### Matching a target shear modulus across crystals that contain aluminium

Which of 13 crystals that contain aluminium reaches a shear modulus of 10.60 GPa, within 2.00 GPa? We answer this with SevenNet-l3i5 in SevenNet 0.13.0, calculating one candidate at a time.

Earlier calculations give the formation energy of each candidate, listed below.

| candidate | structure | formation energy (eV/atom) |
|---|---|---|
| TiAlSb2 | P-4m2 | −0.0267 |
| Lu2AlGaO6 | R3 | −2.9728 |
| Al2In3As3P2 | Cm | −0.3616 |
| TaAl10W | P312 | −0.1890 |
| Ti3Cr3Al2C4 | P-3m1 | −0.4670 |
| Al4Ag3AuO8 | Imm2 | −1.9497 |
| Al3InAs3P | Amm2 | −0.4538 |
| Al4SbAs2P | R3m | −0.4172 |
| Al5As3P2 | R3m | −0.5582 |
| Sr4Al3GaGe4 | P-6m2 | −0.4909 |
| AlGaCoPd | P4mm | −0.6004 |
| Al2CoRh | P4/mmm | −0.8636 |
| Ti3AlO6 | R3 | −2.8910 |

Earlier results for crystals that contain aluminium show that those with a higher formation energy mostly have a lower shear modulus. This guides the choice among the candidates.

For TaAl10W, the first candidate, the calculation yields 39.06 GPa. Since the value is too high, we move to a higher formation energy and calculate TiAlSb2 (−0.0267 eV/atom), which yields 9.24 GPa. This crystal reaches the target of 10.60 GPa within the tolerance, and the search stops.